Volume per atom of ScAlGaN3 (I4mm) as a function of biaxial strain in the (001) plane

The workflow varies the biaxial strain in the (001) plane for ScAlGaN3 (I4mm). It stops when the calculated volume per atom is within 0.010 Å³ of 9.559 Å³. All runs use CHGNet 0.3.0+D3(BJ) in the chgnet package. Only the settings -3, -2, -1 and 0 % are available for runs.

Run one uses -1 %. It yields 9.655 Å³. The current value is too high. It is known that stretching a crystal usually gives it more volume. The search therefore moves to -2 %, which gives 9.564 Å³. This meets the tolerance. The workflow ends the search.